The question is at what pressure the lattice parameter a of CoPt (WC type) equals 2.6567 Å, give or take 0.0010 Å. Each run is an MEAM calculation in LAMMPS. Only a fixed set of settings can be run here: 0, 2, 4, 6 and 8 GPa.

Run one is at 0 GPa and yields 2.6814 Å. The value so far is too high. Since pressure usually shortens the lattice parameters, the next setting to try is 4 GPa. It gives 2.6684 Å.

A linear estimate from the last two points puts the target near 7.6 GPa. We run the closest available setting, 8 GPa, and get 2.6566 Å. Close enough to the target of 2.6567 Å. The search ends after three runs.